### Finding the pressure at which TaAlO4 (P-4m2) reaches a target density

The aim of this numerical experiment is to find the pressure at which the density of TaAlO4 (P-4m2) reaches 8.04 g/cm³, within 0.03 g/cm³, using PBE calculations in GPAW. The setup permits computations at 0, 4, 8, 12 and 16 GPa, and no further settings are included in the series.

The first run, at 4 GPa, gives 7.61 g/cm³. As the current result is too low and pressure raises the density, the search continues on the side this indicates, with 12 GPa. That run gives 7.89 g/cm³. Drawing a straight line through the two most recent results, we estimate that the target is reached near 16.3 GPa. We therefore run at 16 GPa, the closest available setting, and obtain 8.02 g/cm³. That is close enough to the target, so the search stops at this point, having taken three runs.

For reference, all runs are summarized below in the order in which they were made.

<table>
<tr><th>pressure (GPa)</th><th>density (g/cm³)</th></tr>
<tr><td>4</td><td>7.61</td></tr>
<tr><td>12</td><td>7.89</td></tr>
<tr><td>16</td><td>8.02</td></tr>
</table>